**BaF2 (fluorite): determination of the biaxial strain in the (111) plane that yields a target minimum direct gap**

The target is a minimum direct gap of 9.31 eV for BaF2 (fluorite), with an accepted deviation of 0.01 eV. The required biaxial strain in the (111) plane is found from a series of B3LYP calculations in VASP. Prior to these calculations, all structures were relaxed with PBEsol. Only the settings -3, -2, -1 and 0 % are available for runs.

Starting at 0 %, the first result is 9.21 eV. Because the first run was placed at the end of the available range and its value was too low, the search is restricted to the settings on one side. The next run uses −2 %, and 9.31 eV is obtained. The search therefore ends, the target of 9.31 eV having been reached within the tolerance after two runs.